Using CP2K 2026.2 with PBE, candidates among 9 crystals that contain tin are calculated one by one until one has a mean nearest-neighbour distance of 2.7267 Å, within 0.0200 Å.

For each candidate the table gives the mean atomic mass, which is known beforehand.

```
candidate           mean atomic mass (u)
InAgSn2O6 (I-42m)                     56
Hf2Sn2SeS7 (P1)                       75
Ti2Fe4SnC (P4/mmm)                    56
Si3Ge3Sn2C2 (R3m)                     56
GeSnSb2Te2Se3 (Cm)                   103
Si4Ge7Sn3 (R3m)                       70
CuAuSn2 (P-3m1)                      124
Hf2SiSnO8 (I-4m2)                     53
Si20Ge2SnPb (P1)                      43
```

Earlier results for crystals that contain tin show that those with a higher mean atomic mass mostly have a larger mean nearest-neighbour distance. This guides the choice.

The first calculation, for Si3Ge3Sn2C2, gives 2.2325 Å. To bring the value up, GeSnSb2Te2Se3 is chosen (mean atomic mass 103 u, higher). Result: 2.7461 Å. This is the crystal that was looked for, so the search stops here.